# Finding the strain along [001] under uniaxial stress that gives Ge3SnO8 (Cmmm) a chosen density

For Ge3SnO8 (Cmmm), we look for the strain along [001] under uniaxial stress that gives a density of 6.463 g/cm³, to within 0.007 g/cm³. Each run is a rigid-ion Morse calculation in LAMMPS. We can carry out runs at -4.5, -3, -1.5 and 0 % and at no other settings.

We begin at 0 % and obtain 6.425 g/cm³. So far the value is too low. Physics gives a clear hint here: stretching a crystal usually lowers its density. Following that hint, we move to −1.5 % and obtain 6.468 g/cm³. This is within the tolerance, and the search ends here after two runs.